Target: a lattice parameter a of 4.2531 Å for ZnSe (P6_222), within 0.0100 Å. Parameter: share of Zn replaced by Cd. Method: Stillinger-Weber in LAMMPS. Calculations are available only at the following settings: 0, 33.3, 66.7, 83.3 and 100 %.

At 66.7 %, the calculated value is 4.1909 Å. The value lies below the target. To fix the direction, a further run at 83.3 % is made. It gives 4.2504 Å. The deviation from the target is within the tolerance, which ends the search.